Calculations with MACE-MPA-0 in MACE are used to find, among 17 crystals that contain calcium, one with a Debye temperature of 501 K within 20 K. Each calculation treats a single candidate. Values of the mean nearest-neighbour distance are available for every candidate from prior calculations. They are given in the table.

| candidate | structure | mean nearest-neighbour distance (Å) |
|---|---|---|
| CaBe6CdS8 | P-42m | 2.2232 |
| CaAl2C2 | P2/m | 2.0881 |
| Ca3BiN | Pm-3m | 2.6643 |
| CaMg2WO6 | P2_1/c | 1.9997 |
| Ca2MgS3 | Immm | 2.7244 |
| BaCaNb2O6 | Fm-3m | 2.2169 |
| CaNiO2 | R-3m | 2.2252 |
| Ca3BiAs2P | P-6m2 | 2.7984 |
| Ca2MgSe3 | Cc | 2.6905 |
| CaLaTi2O6 | Fm-3m | 2.1252 |
| Sr7Ca | Fm-3m | 4.2272 |
| BaCaRu2O6 | P4/mmm | 2.1404 |
| Ca2SiGeO6 | Fm-3m | 1.9688 |
| CaMg3CdO5 | Imm2 | 2.1826 |
| Ca2PbO4 | Pbam | 2.2534 |
| CaIn2C2 | P2/m | 2.2862 |
| CaMg5W2O12 | P-1 | 1.9824 |

Earlier results for crystals that contain calcium show that those with a larger mean nearest-neighbour distance mostly have a lower Debye temperature. This guides the choice of the next candidate.

The first calculation, for Ca2MgSe3, yields a Debye temperature of 163 K.

The result falls short of the target. The next candidate is therefore Ca2SiGeO6, whose mean nearest-neighbour distance is smaller at 1.9688 Å. Its result is 835 K.

A linear estimate from the last two results puts the target near a mean nearest-neighbour distance of 2.3275 Å. The closest remaining candidate is CaIn2C2, with 2.2862 Å, which yields 284 K.

By a linear estimate, the target corresponds to a mean nearest-neighbour distance of about 2.1612 Å. The candidate nearest to this, BaCaRu2O6 at 2.1404 Å, yields 403 K.

The last two results, connected by a straight line, point to a mean nearest-neighbour distance of about 2.0203 Å. The next candidate is therefore CaMg2WO6, whose mean nearest-neighbour distance of 1.9997 Å is closest. Its result is 518 K.

This is the crystal that was looked for, and the search stops here.